To find the strain along [100] under uniaxial stress at which the transverse strain of Ga (Cmce) comes to -0.30 % (within 0.03 %), I did a series of revPBE+D3(BJ) calculations with GPAW 26.7.0. Keep in mind that the calculations can only be done at -1, -0.5, +0.5 and +1 %.

At -0.5 %, the first result was 0.19 %. With the current value too high, and given that a crystal that is stretched in one direction usually shrinks across it, the sensible next step was +1 %. It produced -0.31 %. This lands close enough to the target of -0.30 %, and the search ended after two runs. An interpolation between the runs places exactly -0.30 % at about +0.970 %.